At which biaxial strain in the (001) plane does Si3Ge3N8 (Imm2) have a static permittivity of 13.60, within 0.08? To be answered by LDA calculations in the unnamed plane-wave code. Runs are available only at -1.5, 0, +1.5 and +3 %.

The first calculation, at +3 %, gives 15.21. Result of the first run is above the target. That run already sat at the limit of the range, so the search can only move one way. 0 % gives 13.89. Right direction, not far enough. Next at -1.5 %: 13.56. This is within the tolerance around the target of 13.60, so the search ends here after three runs.